The target is a band gap of 3.653 eV for Na2ZnSiO4 (Pc), within 0.006 eV. The setting to vary is biaxial strain in the (001) plane. Each run uses revPBE in SIESTA. The geometries were not relaxed in this step. They had been relaxed with r2SCAN before. The settings at which a calculation may be performed are restricted to -2.4, -1.2, 0, +1.2 and +2.4 %.

A first calculation at +2.4 % gives 3.524 eV. The first run used a setting at one end of the range. Its result was too low. Only settings on one side remain. The next run uses +1.2 %. It gives 3.569 eV.

The last two runs give a straight line. That line hits the target at roughly -1.0 %. So the next run is at -1.2 %. It yields 3.632 eV. Draw a straight line through the last two results. It meets the target near -2.0 %. The closest setting is -2.4 %, which gives 3.651 eV. This is within the tolerance. The search ends here.